At which share of La replaced by Sc does the Young's modulus of LaP (rock salt) reach 106 GPa, within 5 GPa? We answer this with PET-OMAD-S calculations in UPET 0.3.1. We can run the calculation at 0, 25, 50, 75 and 100 %, but not at any other setting.

A first run at 100 % yields 148 GPa.

Run one was made at the edge of the available settings. Its value was too high, which leaves settings on one side only. Setting 75 % comes next and gives 103 GPa.

That meets the target of 106 GPa within the tolerance. The search ends after two runs.